**Finding the biaxial strain in the (0001) plane that gives Hf2NbO6 (P-3m1) the wanted strain normal to the plane**

Here the target is a strain normal to the plane of 5.02 % for Hf2NbO6 (P-3m1), within 0.40 %, and the quantity we vary is the biaxial strain in the (0001) plane. Calculations are done with MACE-MPA-0 in MACE 0.3.16. Keep in mind that calculations are available only at -3, -1.5, +1.5 and +3 %, so the answer has to be one of these settings.

Starting at +3 %, we find −3.94 %. So far the result is too low. Recall that a crystal that is stretched in a plane usually gets thinner across it. Following that, we try +1.5 % next and obtain −2.06 %.

Fitting a straight line to the last two results suggests −4.1 %. Rounding to the nearest available setting, we run −3 % and get 4.86 %. The result lies within the tolerance, and we are done.